Among 8 crystals of space group P-42m that contain phosphorus, we look for a density of 3.716 g/cm³, within 0.070 g/cm³. The density of each candidate is calculated in turn, with PBE in VASP.

To guide the search we use the mean atomic mass, already known for each candidate and listed below.

```
candidate  mean atomic mass (u)
Cd3Cu3P4                     65
AlGa2InP4                    51
Al6GaBP8                     31
In4SbAs2P                    95
B4SbAs2P                     43
Ga4SbAs2P                    73
Al2GaInP4                    45
Zn3Cd3P4                     66
```

For crystals of space group P-42m that contain phosphorus, earlier results give a useful rule: the mean atomic mass and the density mostly rise together, so a higher mean atomic mass points to a higher density. We let this guide the search.

We begin with Al6GaBP8, which gives 2.601 g/cm³.

That is too low, so we turn to a crystal with a higher mean atomic mass: AlGa2InP4, with 51 u. It gives 3.797 g/cm³.

From the last two results, a straight line suggests a mean atomic mass of roughly 50 u. Among the candidates still open, Al2GaInP4 is closest with 45 u. It gives 3.400 g/cm³.

After three runs, the search ends without a match. The results so far, together with the rule that guided the search, place the wanted crystal at a mean atomic mass between 45 u and 51 u, but none of the untried candidates falls in that range. The closest result was that of AlGa2InP4, at 3.797 g/cm³.